### Which of the crystals that contain strontium reaches a wanted elastic constant C44

Among 10 crystals that contain strontium, I search for an elastic constant C44 of 24.23 GPa within 3.00 GPa, using SevenNet-0 in SevenNet 0.13.0 for one candidate after another.

The table gives the formation energy of each candidate, taken from earlier calculations.

```
candidate,formation energy (eV/atom)
SrTiO3 (cubic perovskite),-3.18
SrPb2F6 (P-3m1),-2.89
BaSrPb2O6 (P4/mmm),-1.69
K2Ba3Sr3 (R3m),0.08
Sr3Hf2TaO9 (P-3m1),-3.21
BaSrRu2O6 (P4/mmm),-1.76
Sr4Sb2O (I4/mmm),-1.59
Sr2Ir3O8 (R-3m),-1.46
SrHfO3 (cubic perovskite),-3.40
SrLi2MgP2O8 (P-3),-2.67
```

My choice was guided by earlier results for crystals that contain strontium. In these, a higher formation energy mostly comes with a lower elastic constant C44. SrPb2F6 comes first, and its elastic constant C44 is 28.25 GPa. That is too high, so I take a crystal with a higher formation energy next: SrLi2MgP2O8, with -2.67 eV/atom. It gives 49.22 GPa. The result for SrLi2MgP2O8 moved away from the target, against the rule of thumb, so the formation energy is not all that counts. I continue the search. To bring the value down, I pick BaSrRu2O6, with a higher formation energy (-1.76 eV/atom), and get 61.68 GPa. Contrary to the rule of thumb, BaSrRu2O6 took the value further from the target. The formation energy clearly does not decide everything, and I go on. Since the value is above the target, I choose Sr2Ir3O8, whose formation energy is higher at -1.46 eV/atom. Its result is 22.29 GPa. It matches the target of 24.23 GPa, so the search ends with this crystal.